**InAlN2 (R3m): adjusting the biaxial strain in the (0001) plane to obtain a set density**

This search looked for the biaxial strain in the (0001) plane that gave InAlN2 (R3m) a density of 5.473 g/cm³, within 0.020 g/cm³. The density was calculated with PBEsol, using Quantum ESPRESSO. For this question, the available settings were -3, -1.5, 0, +1.5 and +3 %, and each run used one of these values.

A first run was made at +3 %. It gave 5.229 g/cm³. At this point the value was too low. From physics, stretching a crystal usually lowers its density. Following this, 0 % was run next and gave 5.463 g/cm³. This result was close enough to the target of 5.473 g/cm³, and the search was stopped after two runs.